# Setting the density of Hf3TiO8 (P-4m2) through the pressure

The question here is at which pressure the density of Hf3TiO8 (P-4m2) reaches 9.658 g/cm³, within 0.040 g/cm³. I answered it with PET-OMat-S calculations in UPET. Keep in mind that we can run it at 0, 4, 8, 12 and 16 GPa, and at no other setting.

The first setting tried was 0 GPa, and it gave 8.957 g/cm³.

Up to now the value is too low. It is known that pressure raises the density. Following that, the search moves on to 4 GPa, where the result is 9.166 g/cm³.

A straight line through the last two runs reaches the target at about 13.4 GPa. The nearest setting available is 12 GPa, which gave 9.522 g/cm³.

The linear estimate from the two latest runs is about 15.1 GPa. At 16 GPa, the nearest setting available, the result was 9.681 g/cm³.

That meets the target within the tolerance, so there was no need to go further. In all, the search used four runs.